**Matching a desired maximum atomic orbital moment within a set of phosphorus-doped crystals that contain oxygen**

The question here is which of 8 phosphorus-doped crystals that contain oxygen has a maximum atomic orbital moment of 0.004 μB, within 0.001 μB. The maximum atomic orbital moment is calculated with PBEsol+SOC in VASP, one candidate at a time. The crystal structures had been relaxed beforehand with HSE06. We begin from the maximum atomic spin moment of each candidate, known from earlier calculations and shown in the table below.

```
candidate	crystal structure	defect	max. spin moment of an atom (μB)
ZnGeO3	Pnma	P-doped, cell of 40 atoms	0.272
Li2O	Pnma	P-doped, cell of 48 atoms	0.298
LaVO4	P2_1/c	P-doped, cell of 24 atoms	0.562
MgAl2O4	Cmcm	P-doped, cell of 70 atoms	0.342
MgWO4	P2/c	P-doped, cell of 24 atoms	0.549
CaMoO4	I4_1/a	P-doped, cell of 24 atoms	0.294
YGaO3	P6_3cm	P-doped, cell of 30 atoms	0.241
Bi2S3O12	C2/c	P-doped, cell of 34 atoms	0.386
```

For phosphorus-doped crystals that contain oxygen, a larger maximum atomic spin moment mostly goes with a larger maximum atomic orbital moment, as earlier results show. We use this to choose among the candidates. Starting with P-doped MgWO4, we obtain 0.072 μB. Since the result is too high, we move to P-doped YGaO3, whose maximum atomic spin moment of 0.241 μB is smaller. Its result is 0.001 μB. Joining the two most recent results by a straight line, the target should lie at a maximum atomic spin moment of roughly 0.254 μB. We therefore try P-doped ZnGeO3 (0.272 μB) and obtain 0.001 μB. The value lies below the target, so the next candidate should have a larger maximum atomic spin moment. We choose P-doped CaMoO4 (0.294 μB) and obtain 0.003 μB. This is the crystal we wanted, and the search ended after four runs.